This section determines the pressure that brings the density of PtRu9 (P-6m2) to 13.79 g/cm³, to within 0.02 g/cm³, using PBEsol as implemented in VASP. Calculations are available only at the settings 0, 2.5, 5 and 10 GPa.

The first run, at 0 GPa, gives 13.59 g/cm³. At this stage the value was too low. It is known that pressure raises the density. The search therefore turned to 2.5 GPa, and the result was 13.69 g/cm³. A linear estimate from the last two results places the target near 5.0 GPa. The closest setting that can be used is 5 GPa, and it yields 13.79 g/cm³. The result falls within the tolerance, which ends the search after three runs.